The mean nearest-neighbour distance of Nb2W (I4/mmm) depends on the thickness of a film with (001) faces. Target: 2.7074 Å, tolerance 0.0030 Å. Each run is an r2SCAN+SOC calculation in the unnamed plane-wave code. Results can be obtained only for 4.9, 9.7, 14.6 and 19.4 Å.

The first run is at 9.7 Å. It gives 2.7468 Å. Too high. The direction is not yet known. A probe at 14.6 Å gives 2.7605 Å.

Wrong direction. We move to the other side, to 4.9 Å. Result: 2.7092 Å. This is within the tolerance. The search ends after three runs.